Using VASP and PBE, we sought the biaxial strain in the (010) plane at which the strain normal to the plane of Si4Sn (Cm) comes to -0.492 %, with a tolerance of 0.050 %. The calculations are limited to -1, -0.5, +0.5 and +1 %.

Starting at -1 %, we obtain 0.519 %. Because a crystal that is stretched in a plane usually gets thinner across it, a result that is too high points to -0.5 %. That run gives 0.253 %. A linear estimate from the last two runs puts the target at about +0.90 %, so we run the closest setting, +1 %, and get -0.461 %. This lies close enough to the target of -0.492 %, and the search is complete after three runs.